I looked for the share of In replaced by Al at which the lattice parameter a of GaInSbAs (P2) hits 4.208 Å (tolerance 0.005 Å), using PBEsol in VASP 6.6.1. Runs are only available at 0, 33.3, 66.7 and 100 %.

At 33.3 % the result is 4.245 Å.

That is too high, and one run doesn't tell which way to go, so I tried 66.7 %: 4.211 Å. That is within the tolerance, so the search stops here.